Which of 12 crystals that contain tin has a band gap of 2.351 eV, within 0.200 eV? Candidates are calculated one by one, using AK13 in VASP. Before these calculations, all structures had been relaxed using r2SCAN.

The candidates and their known mean atomic masses are listed below.

```json
[
  {"candidate": "Pd3Sn (Cu3Au type)", "mean atomic mass (u)": 109.5},
  {"candidate": "SrSnO3 (Imma)", "mean atomic mass (u)": 50.9},
  {"candidate": "Ca3HfSnO7 (I4mm)", "mean atomic mass (u)": 44.1},
  {"candidate": "Ge3SnO8 (Pmmm)", "mean atomic mass (u)": 38.7},
  {"candidate": "SnPbO3 (R-3)", "mean atomic mass (u)": 74.8},
  {"candidate": "MgSnAsP (I2_12_12_1)", "mean atomic mass (u)": 62.2},
  {"candidate": "BaSnO3 (cubic perovskite)", "mean atomic mass (u)": 60.8},
  {"candidate": "CdSnO3 (R-3)", "mean atomic mass (u)": 55.8},
  {"candidate": "BeAg2SnS4 (I-4)", "mean atomic mass (u)": 59.0},
  {"candidate": "ZnSnO3 (R3c)", "mean atomic mass (u)": 46.4},
  {"candidate": "Zn2Cu4GeSnSe8 (Amm2)", "mean atomic mass (u)": 75.5},
  {"candidate": "Cu2ZnSnSe4 (I-42m)", "mean atomic mass (u)": 78.4}
]
```

In crystals that contain tin, earlier calculations show the band gap tending to be smaller when the mean atomic mass is higher. Candidates are chosen with this in mind. First candidate: Zn2Cu4GeSnSe8, giving a band gap of 0.276 eV. This is below the target, so a crystal with a lower mean atomic mass was chosen next: ZnSnO3, whose mean atomic mass is 46.4 u. It gives 2.252 eV. This crystal meets the requirement, and no further candidates need checking.